For Ti2CO (R-3m), the strain normal to the plane should reach −0.559 %, within 0.100 %. The biaxial strain in the (11-20) plane needed is found with PBE in CP2K 2026.2. The choice is limited to -2, -1, +1 and +2 %, since runs are possible only there.

A first run at −2 % yields 1.311 %. +1 % comes next and gives −0.615 %. It was chosen because the value so far is too high and a crystal that is stretched in a plane usually gets thinner across it.

The result is within the tolerance, and no further run is needed. By interpolation, the value −0.559 % itself lies at about +0.91 %.